The question is which of 15 crystals that contain cadmium has an effective electron mass of 0.164 mₑ, within 0.010 mₑ. The effective electron mass is calculated with PBEsol in ABINIT, one candidate at a time.

Earlier calculations have already provided the minimum direct gap of every candidate, summarised in the table that follows.

```
candidate    structure  minimum direct gap (eV)
ZnCdSeS           Pmm2                     0.88
MgCd2S3           P3m1                     1.48
ZnCdSe2            R3m                     0.62
ZnCd5Se4S2        P3m1                     0.57
Zn3Cd4Te6Se         Cm                     0.71
MgCdSe2           P3m1                     1.30
Mg2ZnCdS4         P3m1                     1.86
ZnCdTe2            R3m                     0.71
MgAl4CdO8        F-43m                     3.63
Li2CdSiO4         C2/m                     2.68
ZnAl4CdO8        F-43m                     3.27
Zn3CdSe2S2        P3m1                     1.23
ZnCdSn2O6           R3                     1.29
MgCd5Se4S2        P3m1                     0.76
Hf2ZnCdO6           R3                     3.59
```

Earlier results for crystals that contain cadmium show that those with a larger minimum direct gap mostly have a larger effective electron mass, and this guides the choice of candidates.

The first candidate is ZnCdSe2, with a calculated effective electron mass of 0.066 mₑ. Since the result lies below the target, the next candidate should have a larger minimum direct gap. The crystal MgCdSe2, with 1.30 eV, gives 0.122 mₑ. Following a straight line through the last two results, the target should lie at a minimum direct gap of about 1.81 eV. The nearest candidate still available is Mg2ZnCdS4, with 1.86 eV, and it gives 0.196 mₑ. The last two results, taken on a straight line, point to a minimum direct gap of about 1.62 eV, so MgCd2S3 is chosen, whose minimum direct gap of 1.48 eV is closest among those left. It gives 0.161 mₑ. The answer is therefore MgCd2S3, with 0.161 mₑ, found in four runs.